At which share of I replaced by Cl does the density of KI (rock salt) come to 2.94 g/cm³, within 0.06 g/cm³? We determine this with PBEsol in VASP 6.6.1. Only the settings 0, 25, 50, 75 and 100 % are open to calculation.

Our first run uses 0 % and returns 3.19 g/cm³. A first result above the target at the outermost setting leaves only one direction open. The search therefore turns to 50 % and finds 2.65 g/cm³.

The last two runs, joined by a straight line, point to about 23 %. At 25 %, the nearest available setting, the result is 2.93 g/cm³. The result meets the target within the tolerance, and the search stops after three runs.